Screening crystals that contain lithium for a target static permittivity

Which of 9 crystals that contain lithium has a static permittivity of 20.2, within 0.5, is determined by calculating the static permittivity of one candidate at a time with PBEsol in the unnamed plane-wave code. Earlier calculations give the following values of band gap for the candidates.

\begin{tabular}{lr}
\hline
candidate & band gap (eV) \\
\hline
Li2PbF6 (P321) & 3.411 \\
Li3Al2GaO6 (Cm) & 1.518 \\
Li2HfF6 (P-31m) & 7.577 \\
LiAlO2 (R3m) & 2.046 \\
Li2GeF6 (P321) & 6.339 \\
Li2SiF6 (P321) & 8.310 \\
Li3As (Fm-3m) & 1.161 \\
LiNbO3 (R3c) & 3.499 \\
Li2SnF6 (P321) & 5.397 \\
\hline
\end{tabular}

For crystals that contain lithium, earlier results indicate that the static permittivity is mostly lower where the band gap is larger. This trend is used to select the next candidate. For the first candidate, LiAlO2, the static permittivity comes out as 8.4. As the result lies below the target, Li3As is chosen next for its smaller band gap of 1.161 eV. It yields 20.3. This meets the target: Li3As gives 20.3, after two runs.